To establish the biaxial strain in the (001) plane that gives Pt2Ru2Si3Ge (Pm) an in-plane stress of -5.5 GPa, within 0.9 GPa, a series of PBEsol calculations is run in SIESTA. Calculations are available only at -3, -1.5, +1.5 and +3 %.

The first run, at +1.5 %, gives 4.4 GPa. More stretching needs more tensile stress, as is known. As the value so far is too high, the search continues with -1.5 %, which produces -5.0 GPa. This satisfies the tolerance. The search therefore ends, having required two runs in total.